**CsGaS2 (C2/c): setting the mean nearest-neighbour distance by share of Cs replaced by Rb**

The task is to find the share of Cs replaced by Rb at which the mean nearest-neighbour distance of CsGaS2 (C2/c) reaches 2.608 Å, within 0.003 Å. We answer this with PBE calculations in GPAW 26.7.0. Calculations are limited to this set: 0, 25, 50, 75 and 100 %.

At 25 %, our first calculation gives 2.661 Å. Since the value is too high and one run gives no direction, we try 50 % next, which gives 2.652 Å. Since the last step went the right way without reaching the target, we try 75 %, further on, which gives 2.629 Å. A straight line through the last two runs reaches the target at about 98 %. The nearest setting available is 100 %, which gives 2.610 Å. With 2.610 Å at 100 %, we are within tolerance, so the search ends here after four runs.

For reference, here are all of the runs in the order they were carried out.

| share replaced (%) | mean nearest-neighbour distance (Å) |
|---|---|
| 25 | 2.661 |
| 50 | 2.652 |
| 75 | 2.629 |
| 100 | 2.610 |